## Picking a crystal by maximum zone-centre phonon frequency without LO shift among crystals that contain gallium

The question is which of 14 crystals that contain gallium has a maximum zone-centre phonon frequency without LO shift of 760.29 cm⁻¹, within 20.00 cm⁻¹. I calculated the maximum zone-centre phonon frequency without LO shift with PET-MAD-S 1.6 in UPET 0.3.1, one candidate at a time. The table below lists the bulk modulus of each candidate, as known from earlier calculations.

| candidate | bulk modulus (GPa) |
|---|---|
| Ga5Sb4P (I-4) | 53.4 |
| Ga2InSb3 (P3m1) | 45.0 |
| VGaPb2O6 (P4/mmm) | 170.9 |
| Al2GaF9 (P-3m1) | 129.0 |
| Ga2InB3As2P4 (P1) | 95.6 |
| GaIn2Sb2As (Imm2) | 56.3 |
| AlGaBSb3 (P3m1) | 60.1 |
| Sc2Ga (P6_3/mmc) | 77.0 |
| Ga3In2P5 (Cm) | 72.5 |
| Al8GaInP10 (Cm) | 78.0 |
| Al4GaP5 (I-4) | 79.8 |
| Ga2InSb3 (Imm2) | 45.3 |
| GaIn4Bi5 (R3m) | 35.5 |
| Ga4InAsP4 (R3m) | 71.6 |

Looking at earlier results for crystals that contain gallium, those with a higher bulk modulus tend to have a higher maximum zone-centre phonon frequency without LO shift. I used that to pick candidates. The first candidate is AlGaBSb3, and its maximum zone-centre phonon frequency without LO shift comes out at 546.46 cm⁻¹. Since the result is below the target, I picked a crystal with a higher bulk modulus, Ga2InB3As2P4 with 95.6 GPa, and got 691.08 cm⁻¹. Too low. Moving to a higher bulk modulus, the next candidate is Al2GaF9 (129.0 GPa), which gives 763.92 cm⁻¹. So the answer is Al2GaF9, with 763.92 cm⁻¹ (760.29 cm⁻¹ wanted), found after three runs.